Among 10 crystals that contain magnesium, we look for one with a bulk modulus of 65.53 GPa, within 5.00 GPa, calculating the bulk modulus with PBE in VASP 6.6.1 for one candidate at a time.

We start from the formation energy values of the candidates, which earlier calculations have already provided.

| candidate | structure | formation energy (eV/atom) |
|---|---|---|
| Li2Y2MgSn | P-6m2 | -0.2730 |
| MgZnCd2Te4 | Cm | -0.5514 |
| MgScGaO4 | R3m | -2.6941 |
| MgZnO2 | P4/mmm | -2.0150 |
| Mg3TeSeS | P3m1 | -1.1390 |
| Mg3SbAs | C2/m | -0.4703 |
| MgHgO2 | P3m1 | -1.3616 |
| K2MgZnF6 | Fm-3m | -2.9199 |
| LuMgZn2 | Heusler | -0.3080 |
| Mg3Si2SnN6 | P31m | -0.6763 |

Earlier results for crystals that contain magnesium show that those with a higher formation energy mostly have a lower bulk modulus, and we use this to guide the choice among them. For Mg3Si2SnN6, the first candidate, we obtain 139.44 GPa. Since the value is too high, the next candidate should have a higher formation energy. We chose Li2Y2MgSn, with -0.2730 eV/atom, and found 42.16 GPa. A straight line through the last two results puts the target at a formation energy of about -0.3699 eV/atom. Of the candidates left, LuMgZn2 comes nearest, with -0.3080 eV/atom, and it gives 62.51 GPa. This is close enough to 65.53 GPa to satisfy the tolerance, and we take this crystal as the result.